### Finding the biaxial strain in the (10-10) plane at which Cd5SeS4 (R3m) reaches a given in-plane stress

The task is to determine at which biaxial strain in the (10-10) plane the in-plane stress of Cd5SeS4 (R3m) comes to 1.12 GPa within 0.10 GPa. Each run is a SevenNet-l3i5 calculation in SevenNet. We are restricted to the settings -1.6, -0.8, +0.8 and +1.6 %, and no other runs can be performed.

The first run, at +0.8 %, gives 0.56 GPa. So far the value is too low. Since more stretching needs more tensile stress, the next setting should lie on the side that corrects this, and we therefore try +1.6 %, which gives 1.13 GPa. This is within the tolerance of the target, so the search ends here.